### The minimum direct gap of crystals of space group P-3m1 compared with a target value

Among 9 crystals of space group P-3m1, the question is which has a minimum direct gap of 1.8 eV, within 0.2 eV. To answer it, candidates are calculated in turn with r2SCANh in VASP. The crystal structures were relaxed beforehand with PBEsol, a different method from the one used for the values here.

The table below lists each candidate with its mean atomic mass, which is known in advance.

```
candidate   mean atomic mass (u)
BaCaLi2Bi2                   102
Y2O3                          45
Lu2O3                         80
BaCaLi2Sb2                    72
BaCaLi2As2                    57
BaCd2P2                       85
CaZn2P2                       47
BaMg2P2                       50
La2O3                         65
```

To choose among the candidates, we use what earlier results for crystals of space group P-3m1 show: a higher mean atomic mass mostly comes with a smaller minimum direct gap.

The first calculation, for BaMg2P2, gives a minimum direct gap of 2.6 eV. That is too high, so the next candidate has a higher mean atomic mass: BaCaLi2As2, with 57 u. It gives 1.8 eV. This crystal is the one that was looked for, so the search ends here.